## Selection of crystals of three elements by band gap

PBE calculations in GPAW with local orbitals are used to find, among 8 crystals of three elements, one with a band gap of 4.678 eV. A result within 0.070 eV counts as a match. Candidates are calculated one by one. Before these calculations, each structure had been relaxed with PBEsol.

The mean atomic mass of each candidate is already known and listed below.

| candidate | mean atomic mass (u) |
|---|---|
| ZnGa2Se4 (I-4) | 74.4 |
| Cd6SeS5 (P-3m1) | 76.1 |
| Ga4As3P (I-42m) | 66.8 |
| ScAlO3 (R3c) | 24.0 |
| IrWO4 (P-42_1m) | 73.3 |
| Si2GeC (P3m1) | 35.2 |
| AuBiTe2 (R3m) | 165.3 |
| SiSn3C4 (P-43m) | 54.0 |

Within crystals of three elements, the band gap is mostly smaller where the mean atomic mass is higher. Earlier results show this trend. It guides which candidate comes next.

First candidate: Ga4As3P, with a band gap of 0.875 eV. The value falls short. Moving to a lower mean atomic mass, the next candidate is ScAlO3 (24.0 u). It gives 4.663 eV. This crystal is the match. The search took two runs.